## Finding the pressure that gives SrCN2 (R-3m) a target band gap

Goal: the pressure at which SrCN2 (R-3m) has a band gap of 3.42 eV, within 0.01 eV. Calculations with PBEsol in VASP 6.6.1. The settings are limited to 0, 2, 4, 6 and 8 GPa.

First run at 0 GPa: 3.16 eV.

With the first run at an end of the range and its value too low, only one direction is left. Running 2 GPa gives 3.23 eV.

A straight line through the last two runs reaches the target near 7.4 GPa. The nearest available setting is 8 GPa, which gives 3.42 eV.

That meets the target of 3.42 eV within tolerance after three runs. Search complete.